## Finding the strain along [100] under uniaxial stress at which Ga2PN (P-4m2) reached a chosen mean nearest-neighbour distance

For Ga2PN (P-4m2), we looked for the strain along [100] under uniaxial stress at which the mean nearest-neighbour distance was 2.114 Å, give or take 0.001 Å. We ran PBE in Quantum ESPRESSO 7.5 at one setting after another. We could only run calculations at -3.6, -2.4, -1.2 and 0 %, so we limited the search to these settings.

At -3.6 %, the first calculation gave 2.107 Å. At this point the value was too low. We knew that stretching a crystal usually moves its atoms apart, so we chose -1.2 % as the next setting, on the side that this pointed to. It gave 2.121 Å. Using a linear estimate from the last two runs, we expected the target at about -2.4 %. The run at -2.4 %, the nearest available setting, gave 2.114 Å. That was close enough, and the search ended here.